## Formation energy across a set of crystals that contain molybdenum

This section looks for a formation energy of -0.99 eV/atom, to within 0.03 eV/atom, among 9 crystals that contain molybdenum. The formation energy of each candidate is computed separately with rev-vdW-DF2 in VASP.

The mean nearest-neighbour distance of each candidate, known from earlier calculations, is listed below.

<table>
<tr><th>candidate</th><th>mean nearest-neighbour distance (Å)</th></tr>
<tr><td>TiMo3Se8 (Imm2)</td><td>2.54</td></tr>
<tr><td>Mo4Te7S (Cm)</td><td>2.65</td></tr>
<tr><td>ZrMoS4 (P2/m)</td><td>2.47</td></tr>
<tr><td>ReMoTe3S (P3m1)</td><td>2.62</td></tr>
<tr><td>Mo3AsP2 (P-62c)</td><td>2.47</td></tr>
<tr><td>W3MoS8 (P-6m2)</td><td>2.41</td></tr>
<tr><td>TiMo2S6 (P-31m)</td><td>2.41</td></tr>
<tr><td>Mo4Te7Se (P3m1)</td><td>2.70</td></tr>
<tr><td>TaWMo2Se8 (Pmm2)</td><td>2.55</td></tr>
</table>

Among crystals that contain molybdenum, a larger mean nearest-neighbour distance has mostly gone with a higher formation energy in earlier results, and the search uses this as a guide. For the first candidate, Mo3AsP2, the formation energy comes out as -0.51 eV/atom. Above the target, the search moves to a smaller mean nearest-neighbour distance and takes W3MoS8 (2.41 Å). This gives -0.99 eV/atom. With a result inside the tolerance, this is the crystal sought, found after two runs.